Which of the 9 crystals with the hcp structure reaches an elastic constant C44 of 40.81 GPa, within 2.00 GPa? The candidates are calculated in turn with MEAM, using LAMMPS.

Values of the mean nearest-neighbour distance from earlier calculations are available for all candidates and are listed below.

| candidate | mean nearest-neighbour distance (Å) |
|---|---|
| Y | 3.57 |
| Mg | 3.19 |
| Pd | 2.74 |
| Pt | 2.76 |
| Al | 2.83 |
| Li | 3.11 |
| Co | 2.50 |
| Ti | 2.90 |
| Ni | 2.48 |

Since earlier results for crystals with the hcp structure show that a larger mean nearest-neighbour distance mostly comes with a lower elastic constant C44, the candidates are chosen with this in mind. The calculation for Y, the first candidate, yields 21.73 GPa. Since the value lies below the target, Mg follows, with its smaller mean nearest-neighbour distance of 3.19 Å. It yields 17.14 GPa. The result for Mg moved away from the target, against the rule of thumb, so the mean nearest-neighbour distance is not all that counts. The search continues. Since the value lies below the target, Al follows, with its smaller mean nearest-neighbour distance of 2.83 Å. It yields 26.80 GPa. The result falls short of the target. The next candidate therefore has a smaller mean nearest-neighbour distance: Pd (2.74 Å), which gives 40.24 GPa. This agrees with the target of 40.81 GPa within the tolerance, which identifies the crystal sought after four runs.